# Control of the pressure to set the density of W3Si5Ge (Fmm2)

Objective: the pressure at which W3Si5Ge (Fmm2) has a density of 10.97 g/cm³, to within 0.03 g/cm³. Method: r2SCAN as implemented in VASP 6.6.1. Calculations are available only at the following settings: 0, 4, 8, 12 and 16 GPa.

An initial run at 0 GPa gives 10.30 g/cm³.

The result so far is too low. Given that pressure raises the density, 8 GPa is chosen next and yields 10.64 g/cm³.

Taking the last two results as linear gives about 15.8 GPa for the target. The nearest available setting is 16 GPa, with 10.96 g/cm³.

As this is within tolerance of the target value, no further runs are needed.